Task: find the pressure at which the lattice parameter a of La3Si2 (P4/mbm) reaches 7.692 Å, within 0.007 Å. Each trial is an LDA calculation in Quantum ESPRESSO. Keep in mind that calculations are possible at 0, 1, 2, 3 and 4 GPa only.

We start at 1 GPa and obtain 7.735 Å. So far the result is too high, and it is known that pressure usually shortens the lattice parameters. The search therefore continues with 2 GPa and obtains 7.704 Å. That moved in the right direction, though not far enough. Going further, to 3 GPa, gives 7.671 Å. Since 7.692 Å lies between the results for the adjacent settings 2 GPa and 3 GPa, and neither is within the tolerance, no available setting fits. The best we can report is 2 GPa, giving 7.704 Å. Linear interpolation between the two suggests about 2.4 GPa.